Our target is a volume per atom of 16.647 Å³, with a tolerance of 0.700 Å³. The candidates are 14 crystals that contain hafnium. We compute their volumes per atom one by one with r2SCAN in VASP.

The table below gives the known mean atomic mass of every candidate.

| candidate | mean atomic mass (u) |
|---|---|
| HfW2N (Cmmm) | 140 |
| HfAg5Sn2 (Pmm2) | 119 |
| Hf3Ti2Ga3 (P6_3/mcm) | 105 |
| Ba3Hf2SnO9 (P-3m1) | 69 |
| NaScHf2O6 (Amm2) | 52 |
| Zr3HfSi4Se4 (I4mm) | 73 |
| HfTiS4 (Pc) | 59 |
| Zr2HfNbSi4 (Pm) | 71 |
| HfTi3N4 (Pm-3m) | 47 |
| HfPb2Se4 (I4/mmm) | 130 |
| ZrHfAlN3 (P3m1) | 56 |
| HfSnS4 (I-4) | 71 |
| Zr2HfPb3S9 (Cmmm) | 85 |
| Hf3VO8 (Cm) | 60 |

Among crystals that contain hafnium, a higher mean atomic mass mostly goes with a larger volume per atom. This is known from earlier results. It helps us choose the next candidate.

Step 1: calculate NaScHf2O6. The result is 13.474 Å³.

Too low. Next comes Ba3Hf2SnO9, with a higher mean atomic mass of 69 u. It yields 14.323 Å³.

The linear estimate gives a mean atomic mass of 116 u. The best match left is HfAg5Sn2, at 119 u. The calculation gives 19.451 Å³.

We draw a straight line through the last two results. It reaches the target near a mean atomic mass of 92 u. The closest candidate left is Zr2HfPb3S9 (85 u), which gives 25.219 Å³.

With Zr2HfPb3S9, the search took a step backwards. The mean atomic mass is evidently not the only influence. We keep searching. We are above the target. We therefore move to a lower mean atomic mass. The candidate Zr2HfNbSi4 has 71 u and gives 16.832 Å³.

That is close enough to 16.647 Å³. This crystal is our answer.